## Selecting from crystals that contain scandium by formation energy

This search goes through 13 crystals that contain scandium to find one whose formation energy is -2.3604 eV/atom, within 0.1000 eV/atom. Candidates are run one at a time with PBEsol in VASP. For each candidate, the volume per atom is already available from earlier calculations. The values are as follows.

```
candidate        volume per atom (Å³)
ScAl2Ga3N6 (Cm)                 11.52
ScTaO4 (C2/c)                   10.91
Sc2AlInN4 (R3m)                 10.83
Y2Sc5N7 (C2/m)                  12.09
ScZnGaO4 (Imma)                 11.12
ScZrPd4 (F-43m)                 16.80
ScZnAlO4 (Imma)                 10.64
Sc2Ni3S2 (R-3m)                 14.53
ScGa2InS6 (R3)                  19.62
ScHfV2W2 (Imm2)                 16.85
ScAlP2 (P-4m2)                  22.91
Sc3InN4 (C2/m)                  11.54
ScTaO4 (P2_1)                   10.81
```

To choose the next candidate, the workflow relies on earlier results for crystals that contain scandium: in these, a larger volume per atom mostly comes with a higher formation energy.

The search begins with ScZrPd4, whose formation energy is -0.6052 eV/atom.

The target lies below this result, so the search continues with ScZnAlO4, which has a smaller volume per atom of 10.64 Å³. It yields -2.8216 eV/atom.

From a straight line through the last two points, the target should lie near a volume per atom of 11.92 Å³. Among the remaining candidates, Y2Sc5N7 (12.09 Å³) is closest, and it yields -1.9859 eV/atom.

Fitting a straight line to the last two results places the target at a volume per atom of about 11.44 Å³. ScAl2Ga3N6, at 11.52 Å³, is the closest of those left, and its result is -1.0670 eV/atom.

The result for ScAl2Ga3N6 moved away from the target, against the rule of thumb, so the volume per atom is not all that counts. The search goes on. Since the value is too high, we pick ScTaO4 (P2_1), whose volume per atom is smaller at 10.81 Å³. The calculation gives -3.2764 eV/atom.

That is too low, so the next candidate has a larger volume per atom: ScZnGaO4, with 11.12 Å³. It gives -2.4108 eV/atom.

This is the crystal the search was looking for.